# Searching crystals of space group P2/m for a target mean nearest-neighbour distance

We search 14 crystals of space group P2/m for a mean nearest-neighbour distance of 2.1148 Å, allowing 0.0300 Å. One candidate at a time is calculated with PBE in the unnamed code. The following table gives the known mean atomic mass for every candidate.

```
candidate    mean atomic mass (u)
TiNi2WSi4                    57.7
RhIr3O8                      67.3
Mg3ZnO4                      25.3
AlAgSb4O12                   45.2
In6CoCu2Au3                 122.2
Zr3GeO8                      39.5
Mg3CuO4                      25.1
Sr3Mg3N4                     39.2
Mg3HgO4                      42.2
LiCo2O4                      27.0
Mg3CdO4                      31.2
Si3SnO8                      27.6
TaVW2                       149.9
Fe3Co2Pt                     80.1
```

Among crystals of space group P2/m, a higher mean atomic mass mostly goes with a larger mean nearest-neighbour distance, as earlier results show. The search uses this to pick candidates.

For the first candidate, Fe3Co2Pt, the result is 2.4829 Å.

Above the target: the next choice is Mg3CdO4, with a lower mean atomic mass of 31.2 u, giving 2.1659 Å.

The result is too high. With a lower mean atomic mass of 25.1 u, Mg3CuO4 is next and gives 2.1051 Å.

The match is within the tolerance, so the search over crystals is complete.